We search 17 crystals that contain calcium for one with a density of 7.5 g/cm³, give or take 0.2 g/cm³, running SevenNet-0 in SevenNet for one candidate at a time. Known beforehand for all candidates, the mean atomic mass is:

\begin{tabular}{lr}
\hline
candidate & mean atomic mass (u) \\
\hline
Ca2SiO4 (P-3m1) & 24.6 \\
Ca2Mg2OF6 (Pmmn) & 23.5 \\
Ca2LaNbO6 (Pmm2) & 40.8 \\
SrCaPt3O8 (R3m) & 64.7 \\
BaCaTi2O6 (Fm-3m) & 36.9 \\
CaRu2PbO6 (I-42m) & 54.5 \\
Ba2CaNb4PbO12 (I4/mmm) & 54.3 \\
Ca2NbBiO6 (P4/mmm) & 47.8 \\
Ba3Sr2CaO6 (P-62m) & 60.3 \\
Ca2LuTaO6 (P4/mmm) & 53.2 \\
CaNi5 (P6/mmm) & 55.6 \\
Ca2LiAl3 (C2/m) & 28.0 \\
SrCaTeS (R3m) & 71.8 \\
Ca2RuO4 (Cmce) & 35.0 \\
Ca2TaInO6 (P4/mmm) & 47.2 \\
CaAlSnBO6 (R3) & 29.3 \\
CaZn3F8 (Pm-3m) & 32.4 \\
\hline
\end{tabular}

Within crystals that contain calcium, earlier results show that a higher mean atomic mass mostly means a higher density. The search relies on this rule for these crystals only.

Starting candidate Ba2CaNb4PbO12. Result: 6.5 g/cm³. We need a higher value and turn to SrCaPt3O8, with a higher mean atomic mass of 64.7 u. It returns 7.6 g/cm³. This crystal is the one the search looks for, so it stops here.